Calculations with VASP at the PBE level were used to find the biaxial strain in the (001) plane for which the band gap of MgCl2 (rutile) lies within 0.006 eV of 4.540 eV. Only a fixed set of settings could be run, namely -2, -1, 0, +1 and +2 %.

The starting point was 0 %, where the value came out as 4.503 eV.

The value was too low. Since one run alone does not indicate the direction, a second run followed at -2 %, giving 4.580 eV.

The last two runs, joined by a straight line, point to about -1.0 %. I therefore calculated at -1 % and obtained 4.538 eV.

The result meets the target of 4.540 eV within the tolerance, which ended the search after three runs.

All of the calculations discussed above are summarised in the following table in order of execution.

| strain (%) | band gap (eV) |
|---|---|
| 0 | 4.503 |
| -2 | 4.580 |
| -1 | 4.538 |